**Which biaxial strain in the (001) plane gives ScZrGa2 (Pmmm) the in-plane stress we want?**

Using PBEsol in VASP, I look for the biaxial strain in the (001) plane at which the in-plane stress of ScZrGa2 (Pmmm) equals -2.9 GPa, within 0.3 GPa. Runs are available at -2, -1, +1 and +2 % and at no other setting.

The first calculation is at +2 %. It gives 2.6 GPa. With the value too high, I look at what we know: more stretching needs more tensile stress. This points me to -1 %, and that run gives -1.4 GPa.

I fit a straight line to the last two runs and read off about -2.1 %. The run at -2 %, the nearest available setting, gives -2.8 GPa. That is within the tolerance, which ends the search.

The following table gathers the runs described above, listed in the order I ran them.

| strain (%) | in-plane stress (GPa) |
|---|---|
| 2 | 2.6 |
| -1 | -1.4 |
| -2 | -2.8 |